This section asks what share of As replaced by P brings the band gap of GaAlAs2 (P-4m2) to 1.50 eV. A tolerance of 0.04 eV applies, and the calculations use PBE in the unnamed plane-wave code. Runs can be carried out at 0, 25, 50, 75 and 100 %, and at no other setting.

Starting at 0 %, the calculation returns 0.86 eV. The opening run, at an outermost setting, returned a value below the target. All remaining candidates lie on one side of it. The search continues with 50 %, which gives 1.32 eV. A straight line through the last two runs reaches the target at about 70 %. The nearest available setting is 75 %, which gives 1.48 eV. With this value the target is reached within the tolerance. The search is complete.